# Tuning the band gap of K3Ca2SbO6 (Fddd) by strain along [010] under uniaxial stress

At what strain along [010] under uniaxial stress would the band gap of K3Ca2SbO6 (Fddd) reach 2.945 eV, within 0.005 eV? Calculations with PBEsol in Quantum ESPRESSO were used to find out. Only a fixed set of settings was available for the simulations: -3.6, -2.4, -1.2 and 0 %.

The first run, at 0 %, gave 2.871 eV. An extreme setting opened the search and produced a value below the target. The next step therefore went the only way left, to -1.2 %, where the result was 2.908 eV.

Fitting a straight line to the last two runs gave an estimate of about -2.4 %. The closest available setting was -2.4 %, and it yielded 2.945 eV. This result fell within the tolerance, so no further runs were needed. In all, the search took three runs.